## A search among crystals that contain tellurium for a prescribed maximum zone-centre phonon frequency without LO shift

The question addressed here is which of 10 crystals that contain tellurium has a maximum zone-centre phonon frequency without LO shift of 187.85 cm⁻¹, within 9.00 cm⁻¹. The maximum zone-centre phonon frequency without LO shift is calculated with PET-MAD-S 1.6 in UPET, one candidate at a time. Values of the volume per atom, known from earlier calculations, are tabulated below for all candidates.

| candidate | structure | volume per atom (Å³) |
|---|---|---|
| Li2ZnGeTe2Se2 | P1 | 26.476 |
| Mg2Zn3PbTe6 | P3m1 | 32.755 |
| ZnCd4Te5 | R3m | 33.821 |
| AlGaCu2Te4 | I-4 | 27.426 |
| MoTeO6 | Cmmm | 14.709 |
| YCuTe2 | I-42d | 33.069 |
| MgPbTeSe | R3m | 27.758 |
| Zn2HgTe2S | P3m1 | 27.686 |
| Cd5HgTeSe5 | Cm | 30.023 |
| BaHg2TeC | P3m1 | 26.853 |

For crystals that contain tellurium, earlier results indicate that the maximum zone-centre phonon frequency without LO shift is mostly lower where the volume per atom is larger. The choice of the next candidate follows this. The first candidate is Mg2Zn3PbTe6, whose maximum zone-centre phonon frequency without LO shift comes out as 281.22 cm⁻¹. The result lies above the target. Moving to a larger volume per atom, the next candidate is ZnCd4Te5, at 33.821 Å³, and it gives 186.03 cm⁻¹. The result matches the target of 187.85 cm⁻¹, so this is the crystal that was looked for.